### Screening crystals that contain tellurium for a target minimum direct gap

We searched among 12 crystals that contain tellurium for one with a minimum direct gap of 3.009 eV, within 0.100 eV, calculating the minimum direct gap with PBE+D3(BJ) in GPAW 26.7.0 for one candidate at a time. The structures entering the calculations were taken from an earlier relaxation with PBEsol. As a guide to the search, the table below lists the mean atomic mass of each candidate, which is already known.

```
candidate     structure  mean atomic mass (u)
Mg2Zn3CdTe6        P3m1                 93.56
NaLiHgTe2         P-4m2                 97.14
TeO2           P4_12_12                 53.20
MgZn2Te3          P-4m2                 89.64
TeO2         P2_12_12_1                 53.20
MgCdTe2            P3m1                 97.98
MgCdTe2           I-42d                 97.98
Cd3HgTe4             Cm                131.03
NaSbTe2            R-3m                 99.99
MgCdTeS            P3m1                 74.09
Zn3CdTe4             Cm                102.37
MgCd2HgTe4           Cm                120.01
```

Among crystals that contain tellurium, earlier results indicate that a higher mean atomic mass is mostly accompanied by a smaller minimum direct gap. This relation was used to select the next candidate.

We began with MgCdTe2 (I-42d), for which the calculation yields 1.617 eV. The value falls short of the target, and we therefore selected TeO2 (P4_12_12), whose mean atomic mass of 53.20 u is lower. Its calculation gives 2.987 eV. The crystal thus meets the target of 3.009 eV within the tolerance and is the one the search was aimed at.